Exercise: find the share of Hf replaced by Ti for which the lattice parameter a of HfO2 (P4_2/nmc) equals 3.598 Å to within 0.010 Å. We use MACE-MPA-0, as implemented in MACE 0.3.16. Only the settings 0, 25, 50, 75 and 100 % are available for the calculations.

Step 1: run at 100 %. The value is 3.396 Å. A first result below the target at the outermost setting leaves only one direction open. The search therefore turns to 75 % and finds 3.454 Å. We are closer, but still short of the target. We push on to 50 % and get 3.520 Å.

From the last two points, a straight line predicts the target at roughly 20 %. We choose 25 %, which is closest. The result is 3.562 Å. A straight line through the last two runs reaches the target at about 4 %. The nearest available setting is 0 %. It gives 3.591 Å. The tolerance is met. The search took five runs.